## Uniaxial strain along z as a control on the minimum direct gap of K3Sb (P6_3/mmc)

At which uniaxial strain along z does the minimum direct gap of K3Sb (P6_3/mmc) come to 0.36 eV, within 0.01 eV? Calculations with PBEsol in the unnamed plane-wave code are used to answer this. Runs are possible at 0, +0.75, +1.5, +2.25 and +3 % only, so the answer has to be one of these settings.

Starting at 0 %, the calculation gives 0.46 eV. With the first setting already at the limit of the range and its result too high, every remaining candidate lies on one side. Next in line is +0.75 %, with a result of 0.44 eV. According to a straight line through the two latest runs, the target should be met near +3.75 %. The nearest setting, +3 %, gives 0.37 eV. That result lies close enough to 0.36 eV, so no further run is needed.